Selection among gallium vacancies in crystals that contain nitrogen by defect formation energy

The question is which of 10 gallium vacancies in crystals that contain nitrogen has a defect formation energy of 5.15 eV, within 0.20 eV. The defect formation energy is calculated for one candidate at a time with r2SCAN in VASP.

The outward shift of the neighbours of each candidate is known from earlier calculations and is listed in the following table.

| candidate | crystal structure | defect | mean outward shift of neighbours (Å) |
|---|---|---|---|
| Ga5In3N8 | P3m1 | Ga vacancy (site 1 of 5), cell of 47 atoms | 0.32 |
| Ga2B3N5 | Cm | Ga vacancy (site 2 of 2), cell of 29 atoms | 0.05 |
| Ga5As3N2 | Imm2 | Ga vacancy (next to 4 As), cell of 29 atoms | −0.35 |
| Sc3GaN4 | P4/mmm | Ga vacancy, cell of 31 atoms | 0.18 |
| Ga2PN | P3m1 | Ga vacancy (next to 4 N), cell of 31 atoms | 0.23 |
| AlGaPN | P3m1 | Ga vacancy, cell of 35 atoms | 0.28 |
| Al3Ga3PN5 | P3m1 | Ga vacancy (site 1 of 3), cell of 35 atoms | 0.33 |
| Ga8As7N | R3 | Ga vacancy (site 3 of 4), cell of 31 atoms | −0.23 |
| Ga5InN6 | P3m1 | Ga vacancy (site 2 of 5), cell of 35 atoms | 0.29 |
| Ga6PN5 | P3m1 | Ga vacancy (site 6 of 6), cell of 35 atoms | 0.29 |

In earlier results for gallium vacancies in crystals that contain nitrogen, the outward shift of the neighbours and the defect formation energy mostly rise together, a larger outward shift of the neighbours corresponding to a higher defect formation energy. This trend directs the search. The first candidate is the Ga vacancy in Ga5InN6, whose defect formation energy comes out as 8.14 eV. Too high a result calls for a smaller outward shift of the neighbours. The candidate the Ga vacancy in Ga8As7N, at −0.23 Å, gives 2.10 eV. The last two results, connected by a straight line, point to an outward shift of the neighbours of about 0.03 Å. The next candidate is therefore the Ga vacancy in Ga2B3N5, whose outward shift of the neighbours of 0.05 Å is closest. Its result is 4.85 eV. The result falls short of the target. The next candidate is therefore the Ga vacancy in Sc3GaN4, whose outward shift of the neighbours is larger at 0.18 Å. Its result is 4.98 eV. With this result the search among the crystals is complete, after four runs.